### Searching among crystals of space group R3m for a given elastic constant C11

Which of 11 crystals of space group R3m has an elastic constant C11 of 88 GPa, within 10 GPa? The elastic constant C11 is calculated with PET-OMAD-S in UPET 0.3.1, one candidate at a time.

The mean nearest-neighbour distance of each candidate is known from earlier calculations and is listed below.

```
candidate    mean nearest-neighbour distance (Å)
ZnAlSbTe                                  2.6264
In2SbP                                    2.6174
Sc3GaIn3N7                                2.2397
Mg2Cd6Se5S3                               2.7372
CaZnGaPt                                  2.6383
TiWCN                                     2.1147
ScInN2                                    2.1043
Al5SbAs2P2                                2.4248
Al3InP4                                   2.3835
Si7Sn                                     2.3742
Al2GaInBN5                                1.8228
```

For crystals of space group R3m, earlier results indicate that the elastic constant C11 is mostly lower where the mean nearest-neighbour distance is larger. This serves as a guide. The calculation for Al2GaInBN5, the first candidate, yields 181 GPa. This is too high, so a crystal with a larger mean nearest-neighbour distance is next: ScInN2, with 2.1043 Å. It gives 216 GPa. ScInN2 does not follow the expected trend, since its result lies further from the target. The mean nearest-neighbour distance is not the only influence. The search is continued. Since the value is too high, the search moves to a larger mean nearest-neighbour distance. Al3InP4, with 2.3835 Å, gives 135 GPa. A straight line through the two most recent points reaches the target at a mean nearest-neighbour distance of roughly 2.5455 Å. The nearest candidate left is In2SbP, at 2.6174 Å, and its result is 82 GPa. This crystal is the one sought, and the search ends.